## Searching crystals of space group P321 for a chosen mean nearest-neighbour distance

The task: find, among 14 crystals of space group P321, a crystal whose mean nearest-neighbour distance is 2.036 Å, within 0.020 Å. Each candidate gets its own MACE-MPA-0 calculation in MACE. We already know the mean atomic mass of every candidate, as the table shows.

| candidate | mean atomic mass (u) |
|---|---|
| Ba3Zn3As2TeO14 | 48.24 |
| NbMoN2 | 54.22 |
| Zr3Hf3O2 | 105.14 |
| TiNbN2 | 42.20 |
| GeSnO4 | 42.56 |
| SnCO4 | 32.45 |
| Ta5NbFe2S12 | 74.70 |
| TiSiO4 | 23.32 |
| TaNbN2 | 75.47 |
| HfGeO4 | 52.52 |
| TiGeO4 | 30.75 |
| Ba3Zn3P2TeO14 | 44.42 |
| ZrSiO4 | 30.55 |
| HfSiO4 | 45.10 |

For crystals of space group P321, earlier results link a higher mean atomic mass to a larger mean nearest-neighbour distance in most cases. We let this steer the search. The first candidate is Ba3Zn3P2TeO14. It gives 1.864 Å. Too low. A higher mean atomic mass should help, so we try NbMoN2 (54.22 u) and get 2.038 Å. This crystal meets the requirement, and we end the search.